**Finding the strain along [001] under uniaxial stress that gives Al4GaAs5 (Cm) a chosen band gap**

We want the strain along [001] under uniaxial stress that brings the band gap of Al4GaAs5 (Cm) to 1.504 eV, to within 0.010 eV. Calculations with r2SCAN in VASP are used to find it. The available settings are -3, -2, -1 and 0 %. Calculations at any other setting cannot be requested.

We start at 0 % and obtain 1.793 eV.
With the first result too high and the first setting already at the edge of the range, there is only one direction left to search. Running -1 % next gives 1.713 eV.
A straight line through the last two runs reaches the target at about -3.6 %. The nearest setting available is -3 %, which gives 1.511 eV.
With that, the target is reached within the tolerance and the workflow stops.